Searching point defects in crystals that contain tungsten for a target change in volume per atom

Among 10 point defects in crystals that contain tungsten, one with a change in volume per atom of 1.564 %, within 0.100 %, is sought. Each candidate gets a separate PBE+D3(BJ) calculation in VASP 6.6.1. For each candidate, the distance to the site's neighbours from earlier calculations is as follows:

| candidate | crystal structure | defect | mean distance to neighbours (Å) |
|---|---|---|---|
| NbW3S8 | P-6m2 | Sb-doped, cell of 36 atoms | 2.77 |
| TaW3SeS7 | P3m1 | 4.76% P | 2.46 |
| TaW2MoS8 | P-6m2 | Te-doped, cell of 36 atoms | 2.78 |
| WMo2Se3S3 | Cm | 16.7% P | 2.43 |
| WMoTeS3 | P3m1 | P-doped, cell of 24 atoms | 2.44 |
| W4Te3Se5 | P3m1 | Ga-doped, cell of 36 atoms | 2.74 |
| Ti2WMoS8 | P3m1 | As-doped, cell of 36 atoms | 2.55 |
| W4SeS7 | P3m1 | Cl-doped, cell of 48 atoms | 2.53 |
| NbWTeSe3 | P3m1 | Br-doped, cell of 24 atoms | 2.62 |
| W4Se5S3 | P3m1 | N-doped, cell of 36 atoms | 2.02 |

The choice draws on earlier results for point defects in crystals that contain tungsten: there, a larger distance to the site's neighbours usually comes with a larger change in volume per atom.

First calculated is N-doped W4Se5S3: -0.887 %. Below the target. Next is TaW3SeS7 with 4.76% P, whose distance to the site's neighbours is larger at 2.46 Å, giving -0.066 %. A larger distance to the site's neighbours should raise the result, so Sb-doped NbW3S8 (2.77 Å) follows and gives 1.572 %. With this result, the crystal sought is found after three runs.